This section determines the biaxial strain in the (0001) plane at which LaYO3 (P-3m1) has a band gap of 4.32 eV, within 0.01 eV, using r2SCAN+D3(BJ) in the unnamed plane-wave code. Geometries come from an earlier relaxation with LDA. Runs are restricted to -1.6, -0.8, 0, +0.8 and +1.6 %, and no intermediate settings can be computed.

The first run, at 0 %, gives 4.37 eV.

One run leaves the direction open, and the value is too high. The second run, at +1.6 %, gives 4.31 eV. That is close enough to 4.32 eV, so the search stops after two runs.